The density of CsPbCl3 (cubic perovskite) depends on the biaxial strain in the (001) plane. The setting at which it reaches 4.12 g/cm³, within 0.01 g/cm³, is located here by calculations with PBEsol in VASP 6.6.1. Only the settings -1, -0.5, 0, +0.5 and +1 % are accessible to calculation.

The initial run is made at 0 %. It gives 4.19 g/cm³. At this stage the result is too high. It is known that stretching a crystal usually lowers its density, and the search therefore moves to +0.5 %, where the value is 4.16 g/cm³. A linear estimate from the last two results places the target near +1.17 %. The run is therefore made at +1 %, the closest setting available, and yields 4.12 g/cm³. This result agrees with the target of 4.12 g/cm³ within the tolerance, and the search ends after three runs.